We search 9 crystals that contain tin for a minimum direct gap of 3.73 eV within 0.10 eV, calculating each candidate separately with vdW-DF-C09 in SIESTA. All structures use geometries that PBEsol relaxed beforehand.

The table below lists the mean atomic mass of each candidate, which is already known.

\begin{tabular}{lrr}
\hline
candidate & structure & mean atomic mass (u) \\
\hline
SnPbO3 & cubic perovskite & 74.8 \\
K2SnPbIBr5 & Pmmm & 93.1 \\
Si6Ge7Sn & C2 & 56.8 \\
NaSnN & P6\_3mc & 51.9 \\
Cs2SnPbIBr5 & Pmmm & 111.8 \\
Sr2ZrSnO6 & Fm-3m & 48.1 \\
Mg2GeSnO6 & R3 & 33.6 \\
Ba2ZrSnO6 & Fm-3m & 58.1 \\
Ca2ZrSnO6 & Fm-3m & 38.6 \\
\hline
\end{tabular}

The search draws on a trend from earlier results: crystals that contain tin with a higher mean atomic mass mostly have a smaller minimum direct gap. For K2SnPbIBr5, the first candidate, the calculation yields 0.64 eV. To raise the value, the next candidate is Ca2ZrSnO6, with a lower mean atomic mass of 38.6 u. It gives 3.74 eV. This crystal reaches the target of 3.73 eV within the tolerance, and the search stops.